### Finding the share of S replaced by Te at which Cd6SeS5 (Cm) has the wanted mean nearest-neighbour distance

At which share of S replaced by Te does Cd6SeS5 (Cm) reach a mean nearest-neighbour distance of 2.66 Å, within 0.01 Å? We settle this with PBEsol calculations done in VASP 6.6.1. The calculations can be done at 0, 40, 60, 80 and 100 % and at no other settings.

At 60 %, the starting point, the result is 2.62 Å. This is too low. A single run says nothing about which way the value moves, so we tried 100 % as well and got 2.75 Å. Taking a straight line through the last two runs, we expect the target near 72 %. The run at 80 %, the nearest setting available, gives 2.68 Å. The search ends without a match. The target, 2.66 Å, falls between the results for the neighbouring settings 60 % and 80 %, and both lie outside the tolerance. We report 80 %, with 2.68 Å, as the closest. A linear interpolation suggests the target would be reached at about 73 %.